Calculations with PBEsol in VASP 6.6.1 are used to find the biaxial strain in the (0001) plane that brings the minimum direct gap of Li2BiSbO6 (R3) to 2.03 eV, within 0.02 eV. Calculations are available only at the following settings: -1.6, -0.8, 0, +0.8 and +1.6 %.

The first run, at 0 %, gives 1.88 eV.

A second run is needed to find the direction, since the value is too low. At -1.6 % it gives 2.02 eV.

The value falls inside the tolerance around the target, 2.03 eV, and the search ends.